### Finding the biaxial strain in the (001) plane that gives Mg2ZnO3 (C2/m) a chosen band gap

At what biaxial strain in the (001) plane does the band gap of Mg2ZnO3 (C2/m) come to 2.898 eV, give or take 0.010 eV? This search answers the question with PBEsol calculations run in VASP 6.6.1. Runs are available at -3, -2, -1 and 0 % and at no other settings.

We begin at −1 % and obtain 2.768 eV.

The value lies below the target. One point does not show the direction of change, so we try −3 % next and get 2.893 eV. This is within the tolerance, so the search is complete.